Using AM05 in SIESTA 5.4.2, I calculated the minimum optical phonon frequency for one candidate at a time, to find which of 10 crystals with the half-Heusler structure reaches 314.4 cm⁻¹ within 6.0 cm⁻¹. For each candidate, the volume per atom has been calculated previously and is given in the following table.

```
candidate	volume per atom (Å³)
TiPtGe	17.36
LiZnP	15.45
LuNiSb	19.53
LiZnN	9.61
LiZnSb	21.33
NbNiSi	14.74
LiAlSn	21.98
LiZnAs	17.38
HfPtGe	19.02
VCoSi	12.89
```

To choose the next candidate, I relied on earlier results for crystals with the half-Heusler structure: those with a larger volume per atom mostly show a lower minimum optical phonon frequency.

For HfPtGe, the first candidate, the result was 170.5 cm⁻¹.

The result being too low, the next candidate was VCoSi, which has a smaller volume per atom (12.89 Å³). It gave 313.3 cm⁻¹.

The search can stop here, as this crystal matches the target value, 314.4 cm⁻¹.